Which of 10 crystals that contain zinc has a band gap of 5.33 eV, within 0.20 eV? We calculate the band gap for one candidate at a time with DD-RSH-CAM in VASP 6.6.1. These calculations start from structures relaxed with HSE06.

The following table gives the known mean atomic mass for each candidate.

| candidate | structure | mean atomic mass (u) |
|---|---|---|
| ZnGeO3 | R-3 | 37.20 |
| Zn4AlGaAg2Se8 | Amm2 | 75.36 |
| ZnSiAs2 | I-42d | 60.83 |
| Zn2SeS | P-4m2 | 60.45 |
| Zn2TeSe | P-4m2 | 84.33 |
| Zn2AlAgSe4 | I-42m | 72.69 |
| InGaZnO4 | R3m | 44.85 |
| Zn2SeO | P-4m2 | 56.43 |
| ZnTe | wurtzite | 96.49 |
| ZnCdSi2As4 | I-4 | 66.71 |

Earlier results for crystals that contain zinc suggest a rule. Those with a higher mean atomic mass mostly show a smaller band gap, and this steers the choice.

1. For Zn4AlGaAg2Se8, the first candidate, the calculation gives 2.30 eV.
2. The result falls short of the target. We pick a crystal with a lower mean atomic mass, ZnGeO3 at 37.20 u, and obtain 5.83 eV.
3. A straight line through the last two results puts the target at a mean atomic mass of about 42.61 u. Of those left, InGaZnO4 comes nearest (44.85 u), and it gives 4.33 eV.

This search ends after three runs with no match for the target of 5.33 eV. By the search rule, the mean atomic mass of the wanted crystal should lie between 37.20 u and 44.85 u. No candidate left on the list has a mean atomic mass there. The best result so far was that of ZnGeO3, at 5.83 eV.